## Setting pressure for a target minimum direct gap in TiGe2O6 (C222)

Which pressure gives TiGe2O6 (C222) a minimum direct gap of 4.228 eV? The tolerance is 0.010 eV. Runs with PBE in GPAW 26.7.0 settle this. Relaxation of the structures was done separately, with PBEsol. Runs are available only at the following settings: 0, 2.5, 5 and 7.5 GPa.

Starting at 0 GPa gives a value of 4.089 eV. The first setting tried was the outermost one available. The value it produced was too low. Only one direction is left open. The next run uses 5 GPa and returns 4.293 eV. The last two runs define a straight line. It meets the target at about 3.4 GPa. At 2.5 GPa, the nearest setting, the value is 4.231 eV. The result matches the target of 4.228 eV within the tolerance. The search stops after three runs.